Dependence of the minimum direct gap of GaInS2 (single layer) on the biaxial strain in its plane

The question here is which biaxial strain in its plane gives GaInS2 (single layer) a minimum direct gap of 2.5 eV, within 0.1 eV. It is answered by a series of HSEsol calculations in VASP 6.6.1. The crystal structures were relaxed beforehand with a different method, PBE. Calculations are available only at the settings -2, -1, 0, +1 and +2 %.

A first calculation at 0 % gives a value of 2.7 eV. This is too high. A single run does not show which way the setting should move, so a second run is made at +1 %. It gives 2.5 eV. That result is within the tolerance, and the search is complete after two runs.